Calculations with PBE in VASP 6.6.1 were used to find the strain along [001] under uniaxial stress at which the volume per atom of InCuSe2 (I-42d) came to 25.518 Å³, to within 0.010 Å³. Runs were available for -2, -1, 0, +1 and +2 %, and only for these.

The run at 0 % came first and yielded 25.470 Å³.

It is known that stretching a crystal usually gives it more volume. With the value too low, +1 % was chosen next and gave 25.524 Å³. Since this met the target within the tolerance, the search was complete after two runs.